To find the strain along [010] under uniaxial stress that brings the density of MnP (Pnma) to 5.876 g/cm³, within a tolerance of 0.008 g/cm³, a sequence of PBE calculations was run with VASP 6.6.1. In practice this question can only be addressed at -1.5, 0, +1.5 and +3 %, since these are the only settings at which runs are possible.

A calculation at 0 % provides the starting value of 5.971 g/cm³. The result so far was too high, and since stretching a crystal usually lowers its density, the next run used +3 %, which gave 5.872 g/cm³. This value is within the tolerance of the target, so no further runs were needed, and the search was complete after two runs.